The question for Rb6BiAs (P4/mmm) is at which pressure its density reaches 4.376 g/cm³, within 0.070 g/cm³. We answer it with PET-OMat-S calculations in UPET. The calculations can be done at 0, 1.5, 3, 4.5 and 6 GPa and at no other settings.

A first run at 0 GPa yields 3.755 g/cm³. Our current value was too low. Physics helps here: pressure raises the density. That fixes the side of the next setting, 3 GPa, and the run there gave 4.557 g/cm³. The target lies between the results at 0 GPa and 3 GPa, so the next run is at 1.5 GPa, between the two. It gives 4.220 g/cm³. Settings 1.5 GPa and 3 GPa sit next to each other and their results enclose the target of 4.376 g/cm³. Neither is close enough to count. The nearer one is 1.5 GPa, which gave 4.220 g/cm³. Drawing a straight line between the two results, the target would be met at roughly 2.2 GPa.